Among 10 crystals of space group Cmcm that contain chlorine, which one has a band gap of 4.40 eV, to within 0.20 eV? Each candidate is calculated in turn with PBE, using GPAW 26.7.0.

The mean atomic mass needs no calculation, as it is known for all candidates. It is shown in the table below.

```
candidate  mean atomic mass (u)
AlCl3                        33
AuTe2Cl                     122
PbBiClO2                     97
CuBiSCl2                     75
CsCuCl2                      67
CsInCl2                      80
CsAgCl2                      78
CsNaCl2                      57
SrBiClO2                     73
CsKCl2                       61
```

Among crystals of space group Cmcm that contain chlorine, a higher mean atomic mass has mostly gone with a smaller band gap in earlier results. This helps us decide which candidate to try.

1. We start with CsNaCl2. Its band gap is calculated to be 4.68 eV.
2. The result is above the target, so we move to a crystal with a higher mean atomic mass. We choose CsKCl2 (61 u), which gives 4.47 eV.

This is the crystal we were looking for, so the search stops here.